**Finding the share of Mo replaced by W at which AlMo3 (Immm) reaches a target lattice parameter b**

At which share of Mo replaced by W does the lattice parameter b of AlMo3 (Immm) reach 4.4229 Å, within 0.0010 Å? I answer this with PBE calculations in VASP. Runs are available at 0, 33.3, 66.7 and 100 % and at no other settings.

I start at 66.7 % and obtain 4.4504 Å.

The value is above the target. To find the direction, I run a second point at 33.3 %, which gives 4.4254 Å.

That moved toward the target without reaching it. The next run is further on, at 0 %, and gives 4.4196 Å.

I found no setting that works. The target of 4.4229 Å lies between the results for 0 % and 33.3 %, which are neighbours in the list, yet both miss the tolerance. Closest: 33.3 %, with 4.4254 Å. Linear interpolation puts the target near 19 %.